Locating a crystal of required transverse speed of sound among crystals that contain mercury

Among 13 crystals that contain mercury we look for a crystal whose transverse speed of sound is 2.0 km/s to within 0.1 km/s. Each candidate is calculated separately with PET-OMAD-S, using UPET 0.3.1.

The following table gives the known mean atomic mass of every candidate.

| candidate | mean atomic mass (u) |
|---|---|
| Cu2HgSnTeSeS2 (Cm) | 90 |
| Mg5HgSe2S4 (Cm) | 51 |
| Cu2HgPbSeS3 (Cc) | 89 |
| ZnCdHgTe3 (Imm2) | 127 |
| Zn6CdHgS8 (P3m1) | 60 |
| Zn3Hg3Se5S (P3m1) | 102 |
| Hg4SeS3 (P-43m) | 122 |
| MgZnHgTe3 (P3m1) | 112 |
| Al2HgTe4 (I-4) | 109 |
| MgHg2SeS2 (I-4m2) | 95 |
| ZrCuAgHgS4 (I-4) | 74 |
| ZnHg3Te4 (P-43m) | 147 |
| Cu2HgBr4 (I-42m) | 92 |

For crystals that contain mercury, earlier results suggest that a higher mean atomic mass usually comes with a lower transverse speed of sound, so the choice follows that trend.

We start with ZrCuAgHgS4, which gives 1.6 km/s. This is too low, so a crystal with a lower mean atomic mass is taken next: Mg5HgSe2S4, with 51 u. It gives 2.0 km/s. This crystal is the one sought, and the search ends.